Target: a mean nearest-neighbour distance of 2.6734 Å for Mo (bcc), with a tolerance of 0.0030 Å. We vary the shear strain between [001] and [110] and calculate each case with PBEsol in the unnamed code. Only 0, +1.5, +3 and +4.5 % are possible settings for a run here.

We start at +4.5 % and get 2.6527 Å. The first run used a setting at the end of the range. Its result was too low. Only settings on one side remain. The next run uses +3 %. It gives 2.6718 Å. That is within the tolerance, so the search stops here.